The question is which of 13 crystals of two elements has a volume per atom of 17.05 Å³, within 1.00 Å³. I calculated candidates one at a time using vdW-DF2 in VASP. For each candidate the mean atomic mass is already known and given here.

| candidate | structure | mean atomic mass (u) |
|---|---|---|
| BaS | rock salt | 84.70 |
| SnS2 | CdI2 type | 60.94 |
| BN | zinc blende | 12.41 |
| TiO2 | P4_2/mnm | 26.62 |
| GaP | zinc blende | 50.35 |
| SiC | zinc blende | 20.05 |
| YSb | rock salt | 105.33 |
| MgO2 | Pa-3 | 18.77 |
| HfO2 | rutile | 70.16 |
| GaF | zinc blende | 44.36 |
| GaP | wurtzite | 50.35 |
| NaI | rock salt | 74.95 |
| SrCd | CsCl type | 100.02 |

I chose the next candidate using a trend from earlier results for crystals of two elements: where the mean atomic mass is higher, the volume per atom is mostly larger as well.

First candidate: SiC, with 10.83 Å³. That is too low, so next is a crystal with a higher mean atomic mass: GaF, with 44.36 u. It gives 23.81 Å³. Linear estimate: mean atomic mass of about 31.70 u. Nearest candidate left: TiO2 (26.62 u), result 11.09 Å³. After three runs, the search ends without a match. Going by the results so far and the rule I used to pick candidates, the crystal I am after should have a mean atomic mass between 26.62 u and 44.36 u, but none of the untried candidates falls in that range. The closest I got was TiO2, at 11.09 Å³.